Tuning the minimum optical phonon frequency of SiO2 (P3_221) by biaxial strain in the (0001) plane

Which biaxial strain in the (0001) plane gives SiO2 (P3_221) a minimum optical phonon frequency of 173.8 cm⁻¹? The tolerance is 0.8 cm⁻¹. Runs with BKS in LAMMPS 22 Jul 2025 settle this. The permitted settings are -1, 0, +1 and +2 %. Runs at other settings are not possible.

A first calculation at 0 % yields 168.9 cm⁻¹. This is too low. One run does not show which way to go. A second run at −1 % gives 174.1 cm⁻¹. This value counts as a match for the target of 173.8 cm⁻¹. The search ends here. The exact target of 173.8 cm⁻¹ corresponds to roughly −0.94 %. This follows from interpolation between the runs.